### Search over biaxial strain in the (010) plane for a target in-plane stress of CsCdI2Cl (Pmmm)

Calculations with PBE in GPAW 26.7.0 are used to find the biaxial strain in the (010) plane at which the in-plane stress of CsCdI2Cl (Pmmm) comes to 0.169 GPa, within 0.030 GPa. Runs are possible at -1, -0.5, +0.5 and +1 % and at no other settings.

A first run was made at -1 %, giving -0.337 GPa. The value obtained so far is too low. Since more stretching needs more tensile stress, the next run is made with -0.5 %, which gives -0.164 GPa. A straight line through the last two runs reaches the target at about +0.46 %. The nearest available setting, +0.5 %, was run next and gave 0.157 GPa. A value of 0.157 GPa, obtained at +0.5 %, meets the target of 0.169 GPa, so no further runs were needed after three runs.

For reference, the runs are tabulated below in the sequence in which they were performed.

```
strain (%)  in-plane stress (GPa)
-1                         -0.337
-0.5                       -0.164
0.5                         0.157
```